Target: a volume per atom of 16.30 Å³ for Pt4SiGe3 (Pm), within 0.02 Å³. The biaxial strain in the (100) plane is varied. Runs use PBEsol in VASP 6.6.1. Runs are available only at 0, +1, +2 and +3 %.

The search starts at 0 %. The result is 15.86 Å³. Current value: too low. It is known that stretching a crystal usually gives it more volume. That points to +2 %, which gives 16.15 Å³.

By a straight line through the last two results, the target lies near +3.0 %. So the next run is at +3 %. It gives 16.31 Å³. That is close enough to 16.30 Å³. Search done after three runs.